**Searching among crystals that contain antimony for a given Young's modulus**

Among 12 crystals that contain antimony, we look for one with a Young's modulus of 94.25 GPa, within 3.00 GPa. The Young's modulus is calculated with PET-OMat-S+D3(BJ) in UPET 0.3.1 for one candidate after another. For each candidate, the table lists the volume per atom from earlier calculations.

<table>
<tr><th>candidate</th><th>structure</th><th>volume per atom (Å³)</th></tr>
<tr><td>Al6GaSbAs6</td><td>R3m</td><td>23.6</td></tr>
<tr><td>Al3B2SbAs4</td><td>Cm</td><td>20.0</td></tr>
<tr><td>Bi7SbTe12</td><td>R3m</td><td>33.6</td></tr>
<tr><td>Al2In4SbAs5</td><td>Cm</td><td>27.5</td></tr>
<tr><td>NaLaMg4Sb4</td><td>P2/m</td><td>28.0</td></tr>
<tr><td>In2SbAs</td><td>P3m1</td><td>31.8</td></tr>
<tr><td>Ga3InSb4</td><td>P-4m2</td><td>30.3</td></tr>
<tr><td>Cs5Sr2BiSb2</td><td>I4mm</td><td>48.6</td></tr>
<tr><td>BiSb3Te3S3</td><td>Cm</td><td>28.0</td></tr>
<tr><td>In4Sb3P</td><td>P-43m</td><td>32.6</td></tr>
<tr><td>Ag2BiSbS4</td><td>C2/m</td><td>21.0</td></tr>
<tr><td>In4Sb4Te10SeS</td><td>P1</td><td>29.7</td></tr>
</table>

A useful guide comes from earlier results for crystals that contain antimony. Those with a larger volume per atom mostly have a lower Young's modulus, so we pick candidates with this in mind.

First we calculate In2SbAs and find 47.54 GPa. The result is below the target. We therefore try Al3B2SbAs4, with a smaller volume per atom of 20.0 Å³, and obtain 92.01 GPa. That is close enough to the target of 94.25 GPa, so this crystal is our answer.